The mean nearest-neighbour distance of crystals that contain oxygen: locating a match

The task: find, among 9 crystals that contain oxygen, a crystal whose mean nearest-neighbour distance equals 2.15 Å to within 0.01 Å. MACE-MPA-0 calculations in MACE 0.3.16 handle one candidate at a time. Each candidate comes with a known mean atomic mass, listed below.

| candidate | structure | mean atomic mass (u) |
|---|---|---|
| KNaTa2O6 | Amm2 | 52 |
| TiIrO3 | R3c | 58 |
| Na2TaNbO6 | C2/c | 42 |
| TiVO4 | P2_1/c | 27 |
| Nb2O5 | Cmmm | 38 |
| AuO2 | fluorite | 76 |
| FeHO2 | Pnma | 22 |
| MnO2 | Pnma | 29 |
| BaCaCu2O4 | Amm2 | 46 |

To choose candidates, we use a trend from earlier results: among crystals that contain oxygen, a higher mean atomic mass mostly comes with a larger mean nearest-neighbour distance. The first candidate is BaCaCu2O4, and its mean nearest-neighbour distance comes out as 2.06 Å. The value lies below the target, so the next candidate has a higher mean atomic mass: KNaTa2O6 at 52 u, giving 2.15 Å. The result satisfies the target 2.15 Å, so the search ends here. It takes two runs.